# Screening crystals of space group Pmn2_1 by minimum direct gap

We look for a minimum direct gap of 0.47 eV, within 0.10 eV, among 11 crystals of space group Pmn2_1. One crystal is calculated at a time. The method is PBE, and the program is Quantum ESPRESSO. The following values of the volume per atom were calculated earlier. There is one per candidate.

```
candidate  volume per atom (Å³)
Li2ZnSnS4                  21.9
Sc2HfPbO6                  12.7
In2PCl                     26.0
Li3VO4                     10.9
ZrGeO4                     11.4
CdPbTe2                    34.8
AlHO2                       7.3
MgZnTe2                    31.9
InHO2                      10.4
GaHO2                       8.2
ZrTiO4                     19.3
```

The choice of candidate relies on earlier results for crystals of space group Pmn2_1. In those results, the minimum direct gap is mostly smaller where the volume per atom is larger.

The first crystal tried is GaHO2, with a minimum direct gap of 3.02 eV. The value exceeds the target. The search moves to a larger volume per atom. In2PCl has 26.0 Å³ and gives 0.46 eV. This crystal reaches 0.47 eV within the tolerance. The search stops here.